The aim is to find, among 9 single layers, one whose ionisation energy comes to 5.9 eV, within 0.1 eV. I ran LDA in Quantum ESPRESSO 7.5 for one candidate at a time. I took the crystal structures as relaxed with rev-vdW-DF2 and did not relax them again.

Earlier calculations give the band gap for all candidates. I list them below.

```json
[
  {"candidate": "MoO3", "band gap (eV)": 1.625},
  {"candidate": "PbI2", "band gap (eV)": 2.411},
  {"candidate": "CrBr3", "band gap (eV)": 1.314},
  {"candidate": "PtSnSe4", "band gap (eV)": 0.719},
  {"candidate": "Ti2Tl2AsPSe10", "band gap (eV)": 0.880},
  {"candidate": "SnO", "band gap (eV)": 2.941},
  {"candidate": "MnCl2", "band gap (eV)": 1.313},
  {"candidate": "Ge2TeSe", "band gap (eV)": 0.562},
  {"candidate": "SnBiSbTe4", "band gap (eV)": 0.650}
]
```

Earlier results show that, among single layers, a larger band gap mostly goes with a higher ionisation energy. This guided which candidate I tried next.

1. For the first candidate, MnCl2, I obtained 6.4 eV.
2. Too high. I picked Ti2Tl2AsPSe10 next, with a smaller band gap of 0.880 eV, and obtained 5.9 eV.

Since this result is within the tolerance, I stopped here. This is the crystal the search was for.